The strain along [001] under uniaxial stress at which FeSn2 (I4/mcm) attains a prescribed volume per atom

This search seeks the strain along [001] under uniaxial stress for which the volume per atom of FeSn2 (I4/mcm) equals 19.34 Å³ within 0.01 Å³. All runs are CHGNet 0.3.0 calculations in the chgnet package. Only the settings -2, -1, 0, +1 and +2 % are available for calculation.

Run 1 is at 0 % and gives 19.38 Å³. The search has so far given a value that is too high. We used the fact that stretching a crystal usually gives it more volume to choose the next setting. That setting is -2 %. The result is 19.29 Å³.

Drawing a straight line through the last two runs gives about -0.9 %. At -1 %, the nearest available setting, the result is 19.34 Å³. The deviation from 19.34 Å³ is within the tolerance. In total, the search took three runs.